Dependence of the lattice parameter c of Al2GaInSb4 (P-4m2) on share of Sb replaced by Ge

For Al2GaInSb4 (P-4m2), we seek the share of Sb replaced by Ge giving a lattice parameter c of 12.6664 Å, with a tolerance of 0.0040 Å, from PBE calculations carried out in the unnamed code. Calculations are available only at 0, 3.12, 6.25 and 12.5 %.

The calculation at 0 %, the starting point, gives 12.6320 Å.

Starting from an extreme setting, the first run fell short of the target. With one side of the range excluded, 6.25 % was chosen next and gave 12.6683 Å.

The result meets the target of 12.6664 Å within the tolerance, ending the search after two runs.

By interpolating between the runs, we estimate that exactly 12.6664 Å corresponds to about 5.92 %.